# Setting the minimum direct gap of InCu7O4 (C2/m) through the biaxial strain in the (001) plane

We search for the biaxial strain in the (001) plane that brings the minimum direct gap of InCu7O4 (C2/m) to 0.49 eV ± 0.01 eV. All runs use LDA in VASP 6.6.1. Structures were taken from an earlier relaxation with r2SCAN. Calculations can be done at -3, -2, -1 and 0 % only.

First run: 0 %, giving 0.59 eV. The starting setting was at the edge of the range, and its value is too high. So the search can only move one way. Next is -2 %, with a result of 0.40 eV.

A linear estimate from the last two runs puts the target near -1.1 %. We run at -1 %, the closest setting, and get 0.49 eV. That is close enough to 0.49 eV. No further runs are needed.